# Selecting a crystal with a target bulk modulus from crystals that contain tin

This section seeks, among 14 crystals that contain tin, a crystal whose bulk modulus equals 72.3 GPa to within 5.0 GPa, with each candidate calculated in turn using MACE-MPA-0 as implemented in MACE. The table below gives the mean nearest-neighbour distance of the candidates, taken from earlier calculations.

```
candidate            mean nearest-neighbour distance (Å)
Ba2ZrSnS6 (P4/mmm)                                  2.73
Sn5C3 (P-43m)                                       2.33
BaSrZrSnO6 (P4/nmm)                                 2.25
InCu6Sn (P-6m2)                                     2.64
GeSn6C (Pm)                                         2.46
HfSiSn2O8 (Cmmm)                                    1.93
NiCuAg4Sn2 (Pm)                                     2.81
Co2Cu3AgSn2 (Amm2)                                  2.62
CuSnO2 (Pm)                                         2.05
Ba3HfSn2O9 (P4/mmm)                                 2.26
Hf2GeSnO8 (Cmm2)                                    1.99
BaSrHfSnO6 (P4/nmm)                                 2.24
GeSnO4 (Cmmm)                                       1.95
Sc2GeSnO7 (Cm)                                      1.89
```

Previous results for crystals that contain tin suggest an opposing trend: where the mean nearest-neighbour distance is larger, the bulk modulus is mostly lower, and the search draws on this.

The search opens with GeSnO4, for which the bulk modulus comes to 189.8 GPa. The result is too high, so a candidate with a larger mean nearest-neighbour distance is needed, and Ba2ZrSnS6, at 2.73 Å, gives 55.7 GPa. Drawing a straight line through the two most recent results places the target near a mean nearest-neighbour distance of 2.63 Å, so Co2Cu3AgSn2, the closest of those left at 2.62 Å, is calculated next and yields 111.1 GPa. A linear estimate based on the last two results suggests a mean nearest-neighbour distance of about 2.70 Å. Of the remaining crystals, InCu6Sn (2.64 Å) lies nearest to this, and its result is 105.6 GPa. Across the four runs carried out, no crystal met the requirement. The guiding rule and the values already obtained indicate that the desired mean nearest-neighbour distance should lie between 2.64 Å and 2.73 Å, and because none of the untried candidates falls inside these bounds, the search was brought to an end. The nearest value was found for Ba2ZrSnS6, namely 55.7 GPa.